# Strain along [0001] under uniaxial stress as a control of the density of states near the Fermi level in GePb3C2 (P3m1)

Using PBEsol in Quantum ESPRESSO, we search for the strain along [0001] under uniaxial stress at which GePb3C2 (P3m1) has a density of states near the Fermi level of 0.330 states/eV per atom, to within 0.006 states/eV per atom. Calculations are available only at 0, +1.5, +3 and +4.5 %.

We begin at 0 %, which gives 0.222 states/eV per atom. Because the first run, at the end of the range, produced a value below the target, the search continued on the only side left. The run at +1.5 % gave 0.254 states/eV per atom. A straight line through the two most recent points meets the target near +5.1 %. The run at +4.5 %, the nearest possible setting, yields 0.332 states/eV per atom. With this, the search for 0.330 states/eV per atom is complete after three runs.